At which biaxial strain in the (0001) plane does the density of Zr4Al2CN (P-3m1) equal 5.43 g/cm³, within 0.01 g/cm³? Calculations with PET-OMAD-S in UPET settle it. Settings are fixed in advance. They are -1.2, 0, +1.2 and +2.4 %, and runs are possible at these only.

A first calculation at 0 % gives 5.60 g/cm³. So far the result is too high. Since stretching a crystal usually lowers its density, the search moves to +2.4 %. That run gives 5.43 g/cm³. This is within the tolerance. The search ends.